Which of 10 films that contain zinc has an electron affinity of 3.25 eV, within 0.05 eV? We calculate the electron affinity of one candidate at a time with PBEsol in GPAW 26.7.0. All calculations start from crystal structures that r2SCAN has already relaxed. The following table collects the band gap of each candidate, as known from earlier calculations.

\begin{tabular}{lrrr}
\hline
candidate & crystal structure & film & band gap (eV) \\
\hline
Zn2CdS3(100) & Cmc2\_1 & 5.9 Å & 2.6 \\
ZnHg2Te3(010) & Imm2 & 13.8 Å & 0.6 \\
ZnHgS2(10-10) & P6\_3mc & 6.8 Å & 1.0 \\
ZnTe(110) & zinc blende & 4.4 Å & 2.5 \\
ZnHgTeSe(11-20) & P3m1 & 10.8 Å & 0.8 \\
ZnSe(10-10) & wurtzite & 3.5 Å & 2.5 \\
ZnHgSeS(11-20) & R3m & 8.1 Å & 1.2 \\
Zn2BeS3(11-20) & P3m1 & 7.3 Å & 3.0 \\
Zn2BeSe2S(11-20) & P3m1 & 9.5 Å & 2.4 \\
ZnIn2Se4(101) & I-42m & 10.2 Å & 1.0 \\
\hline
\end{tabular}

Among films that contain zinc, a larger band gap mostly goes with a smaller electron affinity, according to earlier results. The search uses this to pick its next candidate.

1. ZnHgSeS(11-20) goes first, with an electron affinity of 4.48 eV.
2. To bring the value down, we try Zn2BeS3(11-20), with a band gap of 3.0 eV, which is larger. It returns 3.27 eV.

This crystal fits the target, and the search finishes after two runs.